Search among crystals of space group Cm that contain nitrogen for a given density

The task is to find which of 13 crystals of space group Cm that contain nitrogen has a density of 12.92 g/cm³, within 0.20 g/cm³. The density is calculated for one candidate at a time with PET-MAD-S 1.6 in UPET. The following table gives the known mean atomic mass of each candidate.

| candidate | mean atomic mass (u) |
|---|---|
| NbMoN2 | 54 |
| B6AsN5 | 17 |
| ScGa2N3 | 38 |
| Y3AlGaN5 | 43 |
| ScAlGaInN4 | 39 |
| ZrHfCN | 74 |
| VW2CN2 | 76 |
| AlGa2In3N6 | 50 |
| Ga4B2Sb3N3 | 59 |
| Al3Ga2InP2N4 | 38 |
| ZnGe2SnN4 | 48 |
| YAl2InAs4N8 | 42 |
| Al4GaBN6 | 23 |

For crystals of space group Cm that contain nitrogen, previous results indicate that the density is mostly higher when the mean atomic mass is higher. This is used to order the candidates.

For B6AsN5, the first candidate, the calculation gave 4.12 g/cm³. The value lies below the target. The next calculation was for ZrHfCN, which has a higher mean atomic mass (74 u), and the result was 9.95 g/cm³. As the value is too low, the search moved to a higher mean atomic mass, choosing VW2CN2 (76 u). The calculation gave 12.97 g/cm³. The result matches the target of 12.92 g/cm³, so this is the crystal that was looked for. The search took three runs.